For MgS (rock salt), we look for the biaxial strain in the (111) plane at which the mean nearest-neighbour distance equals 2.5991 Å within a tolerance of 0.0010 Å. The answer is found by running PBEsol calculations in VASP 6.6.1 at several settings. Runs can be carried out at 0, +0.75, +1.5 and +2.25 % and at no other settings.

The initial run is made at 0 % and gives 2.5892 Å.

The value so far was too low, and since stretching a crystal usually moves its atoms apart, the search moved to +1.5 %, which gave 2.6080 Å.

According to a linear estimate based on the last two runs, the target is reached at about +0.79 %. The nearest available setting is +0.75 %, where the result is 2.5985 Å.

That result lies close enough to the target of 2.5991 Å, and no further runs were needed.